Finding the biaxial strain in the (0001) plane at which TaWSe4 (P-6m2) reaches a target mean nearest-neighbour distance

At which biaxial strain in the (0001) plane does the mean nearest-neighbour distance of TaWSe4 (P-6m2) reach 2.5837 Å, within 0.0007 Å? We answer this with rev-vdW-DF2 calculations in VASP 6.6.1. The choice is limited to 0, +0.5, +1 and +1.5 %. A run at a setting in between is not possible.

The first run, at 0 %, gives 2.5754 Å.

So far the result is too low. Because stretching a crystal usually moves its atoms apart, the next setting is +1 %. It gives 2.5824 Å.

Still not there. We continue in the same direction to +1.5 %, which gives 2.5861 Å.

So none of the available settings works. The results for the neighbours +1 % and +1.5 % enclose 2.5837 Å, yet both lie outside the tolerance. The nearer one is +1 %, with 2.5824 Å. A straight line through both results reaches 2.5837 Å near +1.18 %.